This search goes through 15 crystals of space group Cmmm, one at a time, until one shows a formation energy of −2.496 eV/atom within 0.100 eV/atom. Method: SevenNet-0 in SevenNet 0.13.0. Known mean atomic mass of each candidate:

| candidate | mean atomic mass (u) |
|---|---|
| NbBiO4 | 60.98 |
| Ba2SrTi3O9 | 43.32 |
| ZnPt3S6 | 84.30 |
| Ba2SrZr3O9 | 52.00 |
| Co3PdSi8 | 42.32 |
| Co3Cu2Pt | 83.16 |
| YbPd3Pt2 | 147.08 |
| Ba2SrHf3O9 | 69.45 |
| Sr3HfSn2O9 | 54.85 |
| TiMo | 71.91 |
| ZrGeO4 | 37.98 |
| Na2YTe2F | 68.18 |
| YbPdPt4 | 176.63 |
| NbInO4 | 45.29 |
| Sb4TeSO4 | 71.07 |

Among crystals of space group Cmmm, a higher mean atomic mass has mostly gone with a higher formation energy in earlier results, so that guides which candidate to try. First candidate: Sb4TeSO4, with a formation energy of −0.804 eV/atom. That is too high, so the next candidate should have a lower mean atomic mass: ZrGeO4, with 37.98 u, which gives −2.432 eV/atom. Found after two runs: this crystal is within the tolerance of the target value.